## Control of the volume per atom of WMo2N3 (C2/m) by strain along [001] under uniaxial stress

PBEsol calculations with the unnamed code locate the strain along [001] under uniaxial stress giving WMo2N3 (C2/m) a volume per atom of 9.73 Å³ (tolerance 0.01 Å³). The accessible settings are restricted to -2.4, -1.2, 0, +1.2 and +2.4 %.

At 0 %, the result is 9.83 Å³. Because stretching a crystal usually gives it more volume, a value that is too high points to -1.2 %. It gives 9.78 Å³.

The linear estimate is about -2.4 %. Its nearest available setting, -2.4 %, returns 9.74 Å³. This is within tolerance of the target, and no further runs are needed.